A target density of states near the Fermi level among crystals of three elements

The question is which of 14 crystals of three elements has a density of states near the Fermi level of 0.18 states/eV per atom to within 0.01 states/eV per atom. The density of states near the Fermi level is obtained candidate by candidate from HSE12s calculations in the unnamed code. Each candidate's mean atomic mass is known already. These values are listed below.

| candidate | mean atomic mass (u) |
|---|---|
| NiAuSn (I4/mmm) | 124.79 |
| HfTaGe (I4/mmm) | 144.02 |
| NbRuGe (P-6m2) | 88.87 |
| NbMo2Si6 (C222) | 50.37 |
| SrGa3Pt (I4mm) | 98.37 |
| VRuGe (P-6m2) | 74.88 |
| LaGa3Pt (I4mm) | 108.63 |
| NiCu4Sn (C2) | 71.93 |
| Al2NiAg (Heusler) | 55.13 |
| TaNbGe (I4/mmm) | 115.50 |
| TaMo3N4 (P-3m1) | 65.60 |
| LaZnSi (P6_3/mmc) | 77.46 |
| CoPdO2 (R-3m) | 49.34 |
| NiAgSn (I4/mmm) | 95.09 |

To decide which candidate to try, we rely on earlier results for crystals of three elements, in which those with a higher mean atomic mass mostly also have a higher density of states near the Fermi level.

Beginning with NiCu4Sn, we find a density of states near the Fermi level of 0.23 states/eV per atom.

That is too high, so the next candidate should have a lower mean atomic mass: TaMo3N4, with 65.60 u, which gives 0.27 states/eV per atom.

The result for TaMo3N4 does not follow the expected trend and lies further from the target. So the mean atomic mass is not all that counts, and the search goes on. Since the result is above the target, we turn to a crystal with a lower mean atomic mass, namely CoPdO2 (49.34 u). It gives 0.07 states/eV per atom.

A linear estimate based on the last two results gives a mean atomic mass of about 58.28 u, and Al2NiAg, with 55.13 u, is closest among the remaining candidates. Its result is 0.18 states/eV per atom.

This crystal satisfies the target of 0.18 states/eV per atom, which ends the search.